### Tuning the band gap of TaCu3Se4 (P-43m) by share of Se replaced by S

At what share of Se replaced by S would the band gap of TaCu3Se4 (P-43m) reach 1.551 eV, within 0.010 eV? Calculations with PBEsol in VASP 6.6.1 were used to find out. Only a fixed set of settings was available for the simulations: 0, 25, 50, 75 and 100 %.

At 25 %, the starting point, the result was 1.575 eV. The value was above the target, but one run gave no direction, so the next was made at 50 %, giving 1.647 eV. That step went the wrong way, so the next run was at 0 %, on the other side. It gave 1.549 eV. With that, the target of 1.551 eV was met, and the search stopped. Between the runs, the precise target of 1.551 eV corresponded to roughly 1.9 %.